# Exercise: screening crystals that contain tin for a target elastic constant C12

Problem: which of 13 crystals that contain tin has an elastic constant C12 of 54.67 GPa, within 2.00 GPa? We calculate the elastic constant C12 one candidate at a time, with PET-MAD-S 1.6 in UPET.

For each candidate, the volume per atom is known from earlier work. We list them here.

```
candidate   structure  volume per atom (Å³)
SiSnPb2As4        I-4                  28.0
CdSnBiSb          R3m                  36.7
LiCdPtSn        F-43m                  17.3
MoSn3S8          R-3m                  23.6
Tl2SnAs2S6        P-3                  26.1
Cs2SnI6         Fm-3m                  44.9
SiSnPb3           R3m                  35.7
SiGeSn2         P-4m2                  28.2
Si6Ge7Sn          R3m                  22.4
GeSn2C            R3m                  21.9
Ag2AuSn         P-3m1                  19.4
GeSnTeSe          R3m                  28.5
Si7Sn           I-42m                  21.7
```

For crystals that contain tin, earlier results link the volume per atom to the elastic constant C12. A larger volume per atom mostly comes with a lower elastic constant C12. The search follows this trend.

The search begins with CdSnBiSb, which gives 33.31 GPa.

We are below the target. We therefore move to a smaller volume per atom. The candidate SiGeSn2 has 28.2 Å³ and gives 28.10 GPa.

The result for SiGeSn2 moved away from the target. This goes against the rule of thumb. Clearly the volume per atom is not all that counts. We continue the search. We are below the target. We therefore move to a smaller volume per atom. The candidate Ag2AuSn has 19.4 Å³ and gives 73.28 GPa.

Too high. Next comes Tl2SnAs2S6, with a larger volume per atom of 26.1 Å³. It yields 34.31 GPa.

A straight line through the last two results puts the target at a volume per atom of about 22.6 Å³. Of the remaining crystals, Si6Ge7Sn comes nearest, with 22.4 Å³. It gives 45.61 GPa.

This is too low. So we choose a crystal with a smaller volume per atom: Si7Sn, with 21.7 Å³. It gives 55.66 GPa.

This lies within the tolerance. The search therefore stops at this crystal.